**Band gap of In2O3 (R-3c) as a function of biaxial strain in the (11-20) plane**

Calculations with PBEsol in GPAW are used to find the biaxial strain in the (11-20) plane at which In2O3 (R-3c) has a band gap of 1.05 eV, within 0.01 eV. Only the settings -1, 0, +1 and +2 % are available for runs.

A value of 1.11 eV results from the initial run at 0 %.

The value exceeds the target. Since the direction is not known from a single run, a second run is made at +2 %, giving 0.98 eV.

The last two runs, joined by a straight line, point to about +0.9 %. The nearest setting that can be used is +1 %, where 1.05 eV is found.

The target of 1.05 eV is thereby met within the tolerance. No further runs are needed.